## Target Young's modulus among crystals that contain magnesium

Search over 9 crystals that contain magnesium for a Young's modulus of 312.9 GPa within 9.0 GPa. Method: r2SCAN in the unnamed plane-wave code, one candidate per run. Mean nearest-neighbour distance for each candidate, from earlier calculations:

| candidate | structure | mean nearest-neighbour distance (Å) |
|---|---|---|
| MgCr2O4 | I4_1/amd | 1.972 |
| MgS | wurtzite | 2.450 |
| CaMgTi2P4 | P4/mmm | 2.604 |
| MgZnSe2 | P3m1 | 2.485 |
| Mg2TaO3 | P-3m1 | 2.095 |
| MgZnHgTe3 | P3m1 | 2.728 |
| MgAg | CsCl type | 2.862 |
| MgSiAs2 | I-42d | 2.424 |
| MgHfAl2O6 | R3 | 1.904 |

Among crystals that contain magnesium, a larger mean nearest-neighbour distance has mostly gone with a lower Young's modulus in earlier results, and the choice follows this.

Start with MgAg: 81.3 GPa.

Below the target, so a smaller mean nearest-neighbour distance is needed: Mg2TaO3, at 2.095 Å, gives 310.7 GPa.

This crystal is therefore the answer, found after two runs.